Adjustment of biaxial strain in the (10-10) plane to meet a volume per atom specification for La (hcp)

To find the biaxial strain in the (10-10) plane that brings the volume per atom of La (hcp) to 35.808 Å³ (within 0.080 Å³), a series of PET-MAD-S 1.6 calculations was run in UPET. Only the following settings can be checked: -2.25, -1.5, -0.75 and 0 %.

First, at 0 %: 36.736 Å³.

Current result: too high. It is known that stretching a crystal usually gives it more volume. That points to -1.5 %, which gives 36.002 Å³.

Right direction, but short of the target. Going on to -2.25 % gives 35.601 Å³.

No available setting meets the target. Neighbours -2.25 % and -1.5 % bracket 35.808 Å³, yet both miss the tolerance. Closest: -1.5 %, at 36.002 Å³. Linear interpolation puts the target at about -1.86 %.

For reference, the runs are tabulated here in the sequence in which they were carried out.

```
strain (%)  volume per atom (Å³)
0                         36.736
-1.5                      36.002
-2.25                     35.601
```